Which of 14 crystals of three elements has a band gap of 2.20 eV, within 0.30 eV? We calculate the band gap for one candidate at a time with HSE03 in VASP. Structure relaxation was done with PBE prior to the calculations listed here.

Known mean atomic mass of each candidate:

| candidate | mean atomic mass (u) |
|---|---|
| Al3As2P (Imm2) | 44 |
| AlIn5N6 (P31m) | 57 |
| MgHgS2 (P3m1) | 72 |
| In4Sb3P (P-43m) | 107 |
| TaBiSe4 (I4_1/a) | 118 |
| AlPO4 (P6_3mc) | 20 |
| Cu2SiO3 (Cmc2_1) | 34 |
| ScInN2 (P4/mmm) | 47 |
| FeSO4 (Cmcm) | 25 |
| MgCd3S4 (Pm-3m) | 61 |
| AlIn2Sb3 (I-4m2) | 104 |
| AlInO3 (R3c) | 38 |
| KAlF4 (I-4m2) | 24 |
| Ta3NbP4 (C2) | 95 |

For crystals of three elements, earlier results link the two properties. Those with a higher mean atomic mass mostly have a smaller band gap. The next candidate is chosen on this basis. Candidate 1 is KAlF4, with a result of 8.31 eV. Too high. We pick a candidate with a higher mean atomic mass, In4Sb3P (107 u). The result is 0.00 eV. A straight line through the last two results points to a mean atomic mass of about 85 u. So Ta3NbP4, with 95 u, is next. This gives 0.00 eV. Too low. We pick a candidate with a lower mean atomic mass, MgCd3S4 (61 u). The result is 1.00 eV. The result is below the target. Next is Al3As2P, whose mean atomic mass is lower, at 44 u. It gives 2.00 eV. This is the crystal the search looked for.